The aim is a volume per atom of 19.7 Å³ for Na3LiS4 (P-3m1), within 0.1 Å³, and the setting to vary is the biaxial strain in the (0001) plane. Each run is a SevenNet-l3i5+D3(BJ) calculation in SevenNet. Keep in mind that the only settings I am able to compute are -2.4, -1.2, 0, +1.2 and +2.4 %.

Starting at 0 %, I find 19.4 Å³. So far the result is too low, and I know that stretching a crystal usually gives it more volume. That points me to +1.2 %. It gives 19.7 Å³. This is near enough to 19.7 Å³, and the search is finished.